This search concerns HfSi3C4 (P3m1). We want the pressure at which its volume per atom is 11.10 Å³, within 0.05 Å³. All runs use PET-OMAD-S in UPET. You can run the calculation at 0, 5, 10, 15 and 20 GPa, but at no other setting.

The search starts at 0 GPa, with a result of 11.64 Å³. So far the result is too high. We use a known fact here: pressure lowers the volume per atom. This points to 5 GPa, which gives 11.35 Å³. A straight line through the last two runs reaches the target at about 9.3 GPa. The nearest available setting is 10 GPa. It gives 11.09 Å³. This is close enough to 11.10 Å³. We stop after three runs.